Which of these 15 crystals of three elements has a minimum direct gap of 1.3 eV, within 0.2 eV? We calculate the minimum direct gap one candidate at a time, using GLLB-SC in GPAW. The crystal structures were relaxed beforehand with PBEsol. The table lists the known mean atomic mass of each candidate.

\begin{tabular}{lr}
\hline
candidate & mean atomic mass (u) \\
\hline
ZrHfO4 (I4\_1md) & 55.62 \\
NbInC2 (P6\_3mc) & 57.94 \\
Ge3SnO8 (Immm) & 38.72 \\
TiSi2C3 (P3m1) & 23.34 \\
InAgS2 (I-42d) & 71.70 \\
MgZnTe2 (R3m) & 86.22 \\
AlInAs2 (F-43m) & 72.91 \\
CuScO2 (P6\_3/mmc) & 35.12 \\
HfTi3O8 (Immm) & 37.51 \\
NaNbO3 (R3c) & 32.78 \\
LiAlO2 (P4\_12\_12) & 16.48 \\
MgZn2O3 (I-4m2) & 33.84 \\
NbAsO4 (Pna2\_1) & 38.64 \\
Hf4TeS7 (R3m) & 88.83 \\
RbCuO (I4/mmm) & 55.00 \\
\hline
\end{tabular}

Earlier results for crystals of three elements show that a higher mean atomic mass mostly goes with a smaller minimum direct gap. This guides the choice.

The first run is on NaNbO3. It gives 5.0 eV. Above target. Next candidate: InAgS2, whose mean atomic mass is higher at 71.70 u. Result: 1.3 eV. This crystal fits the target 1.3 eV. The search ends here, after two runs.